**Required biaxial strain in the (001) plane for a given minimum direct gap of Ge2SiN4 (Cc)**

I want to know at what biaxial strain in the (001) plane the minimum direct gap of Ge2SiN4 (Cc) comes to 2.45 eV, within 0.04 eV, and I determine this from PBEsol calculations run in Quantum ESPRESSO. I can run the calculation at -2.4, -1.2, 0, +1.2 and +2.4 % and at no other setting.

At 0 % the result is 2.70 eV.

Too high. A single run gives no direction, so I added a run at +1.2 % and got 2.46 eV. That meets the target within tolerance. I ended the search after two runs.